We look for the biaxial strain in the (0001) plane that gives Au5Sb (R32) a density of 16.54 g/cm³, within 0.02 g/cm³. Each run is a PBEsol calculation in GPAW. Runs were possible at a fixed set of settings only. These were -1.6, -0.8, 0, +0.8 and +1.6 %.

The first run is at 0 %. It gives 16.71 g/cm³.

The search tries +0.8 % next and gets 16.62 g/cm³. The reason for this choice is simple. The value was too high, and stretching a crystal usually lowers its density.

Draw a straight line through the last two points. It reaches the target near +1.51 %. At +1.6 %, the nearest option, the result is 16.53 g/cm³.

That is within the tolerance, and the search ends.